Mean nearest-neighbour distance across crystals of space group Cm and the search for a target value

The task is to pick out, from 16 crystals of space group Cm, a crystal whose mean nearest-neighbour distance is 2.6896 Å within 0.0300 Å. Each candidate is calculated in turn with PET-MAD-S 1.6+D3(BJ), using UPET 0.3.1. For every candidate the mean atomic mass is already available, as shown in the following table.

\begin{tabular}{lr}
\hline
candidate & mean atomic mass (u) \\
\hline
In2TeSe & 109.05 \\
Hf2TiSnS8 & 65.00 \\
Ga5InTe6 & 102.42 \\
Ga2InSb3 & 103.26 \\
Ga5InSe6 & 78.11 \\
GaIn2N3 & 56.90 \\
Al3Ga3Sb2As3P & 65.78 \\
GaIn4As5 & 90.36 \\
In2SeS & 85.17 \\
AlGa3O6 & 33.21 \\
Ga3In3Sb2As4 & 91.40 \\
Al5Ga3N8 & 28.51 \\
Hg4Se3S & 133.92 \\
BiSb2AsTe5Se & 124.44 \\
CaCu2SiSeS3 & 46.30 \\
Ga5InS6 & 54.65 \\
\hline
\end{tabular}

Earlier results for crystals of space group Cm show that those with a higher mean atomic mass mostly have a larger mean nearest-neighbour distance, so I used that to guide the choice.

The first candidate was GaIn4As5, with a mean nearest-neighbour distance of 2.5700 Å. Too low, so the search moved to a higher mean atomic mass. The next candidate, Ga2InSb3 with 103.26 u, gave 2.6690 Å. Since that is close enough to 2.6896 Å, this crystal is the one the search was meant to find, and the search ends after two runs.